Which of 11 crystals that contain gallium had a band gap of 5.42 eV, within 0.09 eV? To find out, we calculated the band gap of one candidate at a time, using SCAN in VASP. The structures used here came from an earlier relaxation with PBEsol. We already had the mean atomic mass of all candidates, as shown in the table below.

| candidate | mean atomic mass (u) |
|---|---|
| Sc2AlGaO6 (R3) | 28.3 |
| Y2GaInSe6 (P-6m2) | 83.6 |
| GaFe3O6 (R3) | 33.3 |
| GaB3P4 (P-43m) | 28.3 |
| AlGa9In2N12 (P31m) | 43.8 |
| YGaN2 (R-3m) | 46.7 |
| GaCl3 (R-3c) | 44.0 |
| Al3GaP4 (P-43m) | 34.3 |
| GaIn2As2P (Imm2) | 80.0 |
| GaIn4Sb2P3 (R3m) | 86.5 |
| GaIn2Sb3 (Imm2) | 110.8 |

We used a trend seen in earlier results for crystals that contain gallium: those with a higher mean atomic mass mostly had a smaller band gap. This guided which candidate we picked.

Our first calculation was for GaIn4Sb2P3, which gave 0.00 eV. The result was below the target. We therefore picked Sc2AlGaO6, with a lower mean atomic mass of 28.3 u, and got 5.43 eV. That was close enough, and we had found the crystal we were after.